Target: a density of 4.25 g/cm³ for Zn2PBr (R3m), within 0.01 g/cm³, set by biaxial strain in the (0001) plane. Runs use PBE+D3(BJ) in GPAW. The accessible settings are limited to -1, 0, +1 and +2 %.

The search begins at 0 %, giving 4.31 g/cm³.

The current value is too high. It is known that stretching a crystal usually lowers its density, so the search moves to +2 % and obtains 4.19 g/cm³.

The last two runs, joined by a straight line, reach the target at about +1.0 %. The run at +1 %, the nearest setting, yields 4.25 g/cm³.

This meets the target within the tolerance, and no further runs are needed.